We look for a crystal with a band gap of 1.531 eV within 0.080 eV among 10 crystals that contain tin. Each candidate gets its own PBE calculation in the unnamed plane-wave code.

For each candidate, the table gives the volume per atom known from earlier calculations.

```
candidate,structure,volume per atom (Å³)
Si2GeSnC2,Imm2,15.418
Cs2RbSn3I9,P-3m1,49.441
K2MgSnF6,C2/m,16.235
Cu3Ag3Sn2,R-3m,17.189
SnSiO4,I4_1/amd,10.988
ZnCdGeSnO6,R3,12.687
Si3Ge4Sn,P-4m2,23.729
BaSr2Sn3O9,P-3m1,14.091
SiGeSnN4,P2_1/m,13.335
TiSnPb2O6,P4mm,13.854
```

Earlier results for crystals that contain tin show that those with a larger volume per atom mostly have a smaller band gap. We use this to guide the choice.

A first calculation for Si2GeSnC2 yields 0.000 eV. We need a smaller volume per atom and take SnSiO4, with 10.988 Å³. It returns 1.959 eV. Fitting a straight line to the last two results places the target at a volume per atom of about 11.956 Å³. ZnCdGeSnO6, at 12.687 Å³, is the closest of those left, and its result is 1.521 eV. The result satisfies the target 1.531 eV, so the search ends here. It takes three runs.